The aim is to find which of 10 crystals that contain aluminium has a band gap of 0.917 eV, within 0.100 eV. The band gap is calculated for one candidate at a time with HSE03 in VASP. The crystal structures had been relaxed with r2SCAN before these calculations. Below, the table lists the mean atomic mass of each candidate, which is already known.

```
candidate         mean atomic mass (u)
Al2In3As5 (R3m)                     77
GaAlN2 (P-4m2)                      31
AlGa6InN8 (P1)                      42
AlGaAsP (R3m)                       51
AlGaIn2Sb4 (R3m)                   102
AlGa2InSb4 (Cm)                     96
AlGaIn2P4 (R3m)                     56
AlGaIn2As4 (R3m)                    78
ScAlIn2N4 (Cm)                      45
Al4SbN3 (Cm)                        34
```

The next candidate was chosen using a trend from earlier results for crystals that contain aluminium: a higher mean atomic mass mostly goes with a smaller band gap.

For the first candidate, ScAlIn2N4, the result is 2.478 eV. Because this is too high, we move to a higher mean atomic mass and calculate Al2In3As5, whose mean atomic mass is 77 u. This gives 0.852 eV. This crystal meets the target within the tolerance, which ended the search after two runs.